For AlB3N4 (Imm2), we search for the pressure that yields a lattice parameter c of 4.693 Å, allowing a deviation of 0.001 Å. Each trial is a calculation with PBE+D3(BJ) in VASP 6.6.1. For this question we are restricted to runs at 0, 1.5, 3 and 4.5 GPa.

We begin at 0 GPa, where the calculation yields 4.707 Å. The result up to this point is too high. It is known that pressure usually shortens the lattice parameters, so the setting has to be shifted accordingly, and with 1.5 GPa the calculation gives 4.702 Å.

A linear estimate from the last two runs places the target at roughly 4.2 GPa, so the next run is at the nearest available setting, 4.5 GPa. It gives 4.693 Å. Since this is within the tolerance, no further runs are needed, and the search ends after three runs.